**Exercise: finding a wanted minimum direct gap among crystals of space group P-42m**

Problem: which of 13 crystals of space group P-42m has a minimum direct gap of 1.64 eV, within 0.09 eV? We calculate the minimum direct gap one candidate at a time, with HSE06@PBE in GPAW. The geometries used here come from an earlier relaxation with PBEsol. For all candidates, the mean atomic mass is known in advance. The values are as follows.

```
candidate   mean atomic mass (u)
Ga4SbAs2P                  72.68
In2CdSe4                   93.99
Al2GaInN4                  36.82
YAlGa2N4                   38.92
Zr3HfO8                    48.35
B4SbAs2P                   43.23
Mg2ZnCdTe4                 92.10
Au8SO3                    137.98
Ag2HgI4                   131.99
ZnGa2S4                    47.58
AlGa2InAs4                 72.62
Al4SbAs2P                  51.31
Mg4Te2SeS                  57.93
```

Earlier results give us a guide for crystals of space group P-42m. In them, the mean atomic mass and the minimum direct gap mostly move in opposite directions. So a higher mean atomic mass points to a smaller minimum direct gap.

We start with Ga4SbAs2P. The calculation gives 0.83 eV.

This is too low. So we choose a crystal with a lower mean atomic mass: Al4SbAs2P, with 51.31 u. It gives 1.24 eV.

That value is too low. A lower mean atomic mass should help, so we try B4SbAs2P (43.23 u). The result is 1.63 eV.

The tolerance is met. We have found the crystal after three runs.